### Locating the biaxial strain in the (111) plane at which KF (rock salt) attains a prescribed volume per atom

The question here is at which biaxial strain in the (111) plane the volume per atom of KF (rock salt) reaches 20.7 Å³, within 0.1 Å³, and calculations with PBE in VASP 6.6.1 are used to answer it. At our disposal are runs at the settings 0, +1.2, +2.4 and +3.6 % and at no others, and it is within this set that the answer has to be found.

The first run, at 0 %, gives 19.9 Å³. It is known that stretching a crystal usually gives it more volume. With the current value too low, this fixes the side on which the search must continue, and the run with +1.2 % returned 20.2 Å³. On a linear estimate based on the last two runs the target lies at roughly +3.2 %. Of the settings available, +3.6 % comes closest, and there the result is 20.7 Å³. That is close enough to 20.7 Å³, so no further run is needed.

All of these calculations are gathered in the table that follows, in the order in which they were performed.

| strain (%) | volume per atom (Å³) |
|---|---|
| 0 | 19.9 |
| 1.2 | 20.2 |
| 3.6 | 20.7 |